The question here is what pressure brings the minimum direct gap of Sr2HfSnO6 (P4/mmm) to 3.878 eV, to within 0.050 eV. Calculations with r2SCAN in VASP answer it. The crystal structures were relaxed with PBE beforehand. The runs are limited to the following settings: 0, 4, 8 and 16 GPa.

At 0 GPa the result is 3.572 eV. First run: an extreme setting, and the value is too low. There is nothing further out in that direction, so the search moves the other way. 4 GPa gives 3.854 eV. Close enough to the target of 3.878 eV. Done after two runs.